The question here is which of 10 crystals with the zinc-blende structure has a lattice parameter a of 4.52 Å, within 0.05 Å. We calculate the lattice parameter a for one candidate at a time with PBEsol+D3(BJ)+ATM in GPAW.

The mean atomic mass is already known for every candidate, as listed below.

<table>
<tr><th>candidate</th><th>mean atomic mass (u)</th></tr>
<tr><td>CrN</td><td>33.00</td></tr>
<tr><td>BAs</td><td>42.87</td></tr>
<tr><td>MgS</td><td>28.18</td></tr>
<tr><td>CuI</td><td>95.22</td></tr>
<tr><td>BN</td><td>12.41</td></tr>
<tr><td>ZnS</td><td>48.72</td></tr>
<tr><td>GaN</td><td>41.87</td></tr>
<tr><td>ZnSe</td><td>72.18</td></tr>
<tr><td>HfN</td><td>96.25</td></tr>
<tr><td>BP</td><td>20.89</td></tr>
</table>

The choice is guided by a trend seen in earlier results for crystals with the zinc-blende structure: the ones with a higher mean atomic mass mostly have a larger lattice parameter a. Starting with BAs, we get 4.74 Å. That is too high, so we pick a crystal with a lower mean atomic mass next: MgS, whose mean atomic mass is 28.18 u. It gives 5.60 Å. For MgS, the value went the wrong way despite the rule of thumb. Clearly the mean atomic mass does not tell the whole story, but we keep going. To bring the value down, we choose a crystal with a lower mean atomic mass, namely BN (12.41 u). The result is 3.59 Å. Drawing a straight line through the last two points, the target should be near a mean atomic mass of 19.71 u. We take BP (20.89 u), the nearest one left, and get 4.50 Å. This crystal meets the target of 4.52 Å within the tolerance, and the search ends.